# Which of the crystals of space group I-42d has the wanted minimum direct gap?

Here the question is which of 11 crystals of space group I-42d reaches a minimum direct gap of 7.62 eV, within 0.08 eV. The candidates are calculated with HSE06 in the unnamed plane-wave code, one at a time. For each candidate, the mean nearest-neighbour distance is known from earlier calculations:

| candidate | mean nearest-neighbour distance (Å) |
|---|---|
| Ga2SiS | 2.4004 |
| AgBSe2 | 2.2261 |
| ZnSnAs2 | 2.5181 |
| GaAuS2 | 2.3523 |
| Hf2GeN4 | 1.9155 |
| HgZnTe2 | 2.7090 |
| GaAlSb2 | 2.6628 |
| SiO2 | 1.6100 |
| InAuS2 | 2.4933 |
| Ga2GeTe | 2.5244 |
| InAgSe2 | 2.6224 |

Earlier results for crystals of space group I-42d show that those with a larger mean nearest-neighbour distance mostly have a smaller minimum direct gap, and this guides the choice of candidates.

The search starts with GaAuS2, which gives 1.00 eV.

Below the target: a smaller mean nearest-neighbour distance is needed, and SiO2, at 1.6100 Å, gives 7.60 eV.

This matches the target within the tolerance, so this crystal is the one we were looking for.